Problem: find the pressure for which the calculated mean nearest-neighbour distance of GaInAsP (P3m1) lies within 0.002 Å of 2.453 Å. Method: GFN1-xTB, in tblite. Only the following settings are available for runs: 0, 1, 2, 3 and 4 GPa.

We begin at 0 GPa and obtain 2.478 Å.

The value so far is too high. Since pressure usually brings the atoms closer together, the next setting should be 2 GPa. The run at 2 GPa gives 2.453 Å.

We have reached the target of 2.453 Å within the tolerance, which ends the search.